### Finding the share of Hg replaced by Zn that gives CdHg3Te4 (P-43m) a desired mean nearest-neighbour distance

The question addressed here is at which share of Hg replaced by Zn the mean nearest-neighbour distance of CdHg3Te4 (P-43m) reaches 2.713 Å, within 0.007 Å, and it is answered by Stillinger-Weber calculations in LAMMPS 22 Jul 2025. Calculations are available only at 0, 33.3, 66.7 and 100 %, so the answer can be given only in terms of these settings.

The first run, at 100 %, gives 2.667 Å. With the first run at one end of the range producing a value that was too low, only settings lying on one side were left to examine. Of these, 33.3 % came next, and the result was 2.715 Å. The result is thus within the tolerance, which concludes the search after two runs.